# Locating a wanted formation energy among crystals that contain indium

The aim is to identify, among 11 crystals that contain indium, one with a formation energy of 0.24 eV/atom within 0.03 eV/atom, and to this end the candidates are calculated one at a time with PET-OMAD-S in UPET. Already known for each candidate is the mean atomic mass, which the following table lists.

| candidate | structure | mean atomic mass (u) |
|---|---|---|
| ScGa2In3N6 | P3m1 | 51.1 |
| Ga3InSb2P6 | P-4m2 | 62.8 |
| YAlIn2N4 | I-4m2 | 50.2 |
| InCdPS | R3m | 72.6 |
| In3BN4 | P-43m | 51.4 |
| Na2InAuP2 | P-4m2 | 70.0 |
| In2BSb3 | I-4m2 | 101.0 |
| In5BN6 | P3m1 | 55.7 |
| YSc2AlGaIn3N8 | Cm | 45.8 |
| Al2InN3 | Immm | 35.1 |
| GaInSbP | Pmm2 | 84.3 |

The choice of candidates is guided by earlier results for crystals that contain indium, in which the formation energy is mostly higher where the mean atomic mass is higher. The search opens with Na2InAuP2, for which the formation energy comes to -0.22 eV/atom. With the value too low, the next choice is In2BSb3, which has a higher mean atomic mass of 101.0 u and gives 0.26 eV/atom. It follows that this is the crystal being looked for, found after two runs.